For Li2O (antifluorite), the pressure is varied until the calculated entropy at 298 K equals 11.6 J/(K·mol of atoms) within 0.1 J/(K·mol of atoms). All runs use PBEsol in Quantum ESPRESSO. Calculations are available only at the settings 0, 2.5, 5 and 10 GPa.

A first calculation at 0 GPa gives a value of 12.3 J/(K·mol of atoms). First run: extreme setting, value too high. Only the settings on one side remain, so 2.5 GPa comes next. Result: 11.6 J/(K·mol of atoms). The result falls within the tolerance, which ends the search after two runs.